Goal: find the share of Al replaced by Zn at which Al2GaSb3 (P3m1) has a lattice parameter a of 4.4032 Å, give or take 0.0008 Å. Method: PET-OMat-S in UPET 0.3.1. For this check, the available settings are 0, 5.56, 12.5 and 25 %, so the answer has to come from one of those.

First run at 5.56 %: 4.4007 Å. That's too low, and one run doesn't show which way to go, so the next is at 12.5 %. It gives 4.3975 Å. A linear estimate gives about 0.1 %. The closest available setting is 0 %, with 4.4027 Å. This one is inside the tolerance, and the search ends with three runs.